The question was which biaxial strain in the (0001) plane gave Ti3VC2N2 (R3m) a volume per atom of 8.795 Å³, within 0.030 Å³. It was answered with calculations using PBEsol in VASP 6.6.1. Calculations could be carried out only at -4.5, -3, -1.5 and 0 %.

At 0 %, the first run gave 9.341 Å³. At this point the result was too high. It is known that stretching a crystal usually gives it more volume. The search therefore moved to −1.5 %, which gave 9.151 Å³. A straight line through the last two runs reached the target at about −4.3 %. The nearest setting available was −4.5 %, which gave 8.783 Å³. The result lay close enough to the target of 8.795 Å³, so the search stopped here.